**Looking among films with (110) faces that contain tellurium for one with the wanted electron affinity**

The task is to pick out, from 13 films with (110) faces that contain tellurium, a crystal whose electron affinity is 4.6 eV within 0.1 eV. Each candidate is calculated in turn with PBEsol, using VASP.

From earlier calculations, the band gap of each candidate is already known. Here they are:

| candidate | crystal structure | film | band gap (eV) |
|---|---|---|---|
| PtSnTe4(110) | Imma | 5.7 Å | 0.5 |
| BaCdTe2(110) | – | 10 Å, Cd at the surface | 0.4 |
| ZnCdTe2(110) | I-42d | 6.7 Å | 1.6 |
| Zn3TeSe2(110) | – | 12 Å, Te at the surface | 1.4 |
| HgTe(110) | zinc blende | 14.0 Å | 0.3 |
| Ge2SnPb3Te6(110) | – | 10 Å, Ge at the surface | 0.4 |
| Pb5TeSe4(110) | C2/m | 8.2 Å | 0.9 |
| Pb3Te2Se(110) | I4/mmm | 12.7 Å | 0.9 |
| Pb5TeS4(110) | I4/m | 13.4 Å | 0.8 |
| LiAgTe(110) | half-Heusler | 4.6 Å | 1.4 |
| ZrPtSn2Te8(110) | – | 11 Å, Zr at the surface | 0.2 |
| LiTeH(110) | Pmc2_1 | 11.2 Å | 2.2 |
| GeSnTe2(110) | P4/mmm | 6.1 Å | 0.3 |

What helps here is that, for films with (110) faces that contain tellurium, earlier results show a larger band gap mostly going with a smaller electron affinity. I picked candidates on that basis. The first calculation, for LiAgTe(110), gave 2.9 eV. The value is too low, so the next choice was ZrPtSn2Te8(110), whose band gap is smaller at 0.2 eV. It came out at 4.6 eV. That matches the target of 4.6 eV within the tolerance, so this is the crystal I was looking for. It took two runs to find it.